Our goal is a crystal with a density of states near the Fermi level of 0.89 states/eV per atom, within 0.03 states/eV per atom, among 10 crystals that contain tungsten. With PW91 in GPAW 26.7.0, we calculate one candidate at a time until we find one. Before these calculations, all structures were relaxed with a different method, PBEsol.

For each candidate we already know the mean atomic mass, as listed below.

```
candidate  structure  mean atomic mass (u)
Zn2FeW        P4/mmm                    93
WSi2          I4/mmm                    80
TaFe2W       Heusler                   119
Co4Ir2WMo       Amm2                   112
Ba2CuWO6       Fm-3m                    62
TiW3            R-3m                   150
TiWO5           Amm2                    45
WSO             Cmmm                    77
Co3Ru2W         P3m1                    94
WAs           I4_1md                   129
```

For crystals that contain tungsten, earlier results suggest that a higher mean atomic mass mostly goes with a higher density of states near the Fermi level. This trend helps us decide which candidate to try next. We start with Zn2FeW, whose density of states near the Fermi level comes out as 0.48 states/eV per atom. Since we are below the target, the next candidate should have a higher mean atomic mass. We choose WAs, whose mean atomic mass is 129 u, and get 0.63 states/eV per atom. Because the value is below the target, we look for a higher mean atomic mass and take TiW3 (150 u). Its result is 0.86 states/eV per atom. This crystal is therefore the one we were looking for, and the search ends here.